Search among crystals that contain gallium for a crystal with the wanted mean nearest-neighbour distance

The question is which of 14 crystals that contain gallium has a mean nearest-neighbour distance of 2.6906 Å, to within 0.0300 Å. The mean nearest-neighbour distance is calculated for one candidate at a time with PET-OMat-S in UPET. Known values of mean atomic mass for all candidates:

```
candidate      structure  mean atomic mass (u)
AlGa3Sb2As2           Pm                 78.69
GaSb2AsP2           Imm2                 75.02
GaInAg2Te4           I-4                113.84
Al2Ga3In5As10         Pm                 79.32
GaInSbN           P4/mmm                 80.08
GaFeO3               R-3                 34.71
Ga2SeS            Pmn2_1                 62.62
Al2Ga3InN6            R3                 38.50
AlGa4InSb6            Cm                 95.94
YGaN2              P-4m2                 46.66
GaIn2Te2Se          Immm                105.59
Al2Ga3As3P2         Imm2                 54.98
TaGaC2            P6_3mc                 68.67
Hf4GaN3         P6_3/mmc                103.21
```

The choice is steered by earlier results for crystals that contain gallium, in which mean atomic mass and mean nearest-neighbour distance mostly rise together, a higher mean atomic mass going with a larger mean nearest-neighbour distance.

A first run on YGaN2 returns a mean nearest-neighbour distance of 2.0908 Å.

Since that is too low, AlGa4InSb6 is run next for its higher mean atomic mass (95.94 u). It gives 2.7026 Å.

This crystal meets the target of 2.6906 Å, so no further candidates need checking.